We calculate the effective hole mass of 12 crystals that contain nitrogen one by one with r2SCAN+D3(BJ)-ATM in the unnamed code until one lands within 0.1 mₑ of 1.2 mₑ. Earlier calculations give the minimum direct gap of each candidate, as listed below.

```
candidate         minimum direct gap (eV)
ScBN2 (R-3m)                         2.48
MgGeN2 (I-42d)                       3.24
H4C9SN2 (C2/m)                       0.85
GaN (wurtzite)                       2.39
Sc2AlIn2N5 (R3m)                     2.75
Sc4InN5 (I4/m)                       1.83
AlIn5N6 (P31m)                       0.63
GaIn5N6 (P31m)                       0.32
CaAlNO (Pmc2_1)                      2.83
B6PN5 (Cm)                           2.36
Al2GaIn2N5 (R3m)                     1.10
YSc2In2N5 (R3m)                      2.09
```

Earlier results show a trend within crystals that contain nitrogen. A larger minimum direct gap mostly comes with a larger effective hole mass, which points to the next candidate.

The first calculation, for AlIn5N6, returns an effective hole mass of 0.2 mₑ. That is too low, so the next candidate has a larger minimum direct gap: YSc2In2N5, at 2.09 eV. It gives 0.4 mₑ. Too low. The next choice is CaAlNO, with a larger minimum direct gap of 2.83 eV, and it returns 1.2 mₑ. The result lies within the tolerance, so this is the crystal we look for, found after three runs.